This search looks for the share of Si replaced by Ge that gives SiO2 (rutile) a band gap of 2.360 eV, within 0.200 eV. All runs use LDA in GPAW 26.7.0. Only a fixed set of settings is available for runs, namely 0, 25, 50, 75 and 100 %.

Starting at 25 %, we get 3.998 eV.

The value is too high, but one run does not show the direction. We try 75 % next and get 2.494 eV. That lands within the tolerance, so we are done after two runs.